**Finding the biaxial strain in the (001) plane that gives TaSiC2 (Pm) the strain normal to the plane we want**

You wanted to know at which biaxial strain in the (001) plane TaSiC2 (Pm) has a strain normal to the plane of -1.8 %, to within 0.2 %. I ran LDA in GPAW 26.7.0 at several settings to find out. For the setting itself, the options are limited to -2, -1, +1 and +2 %.

At -1 %, the first result was 0.8 %.

With the current value too high, and given that a crystal that is stretched in a plane usually gets thinner across it, the sensible next step was +2 %. It produced -1.7 %. Since that falls inside the tolerance, no further runs were needed. In total it took two runs.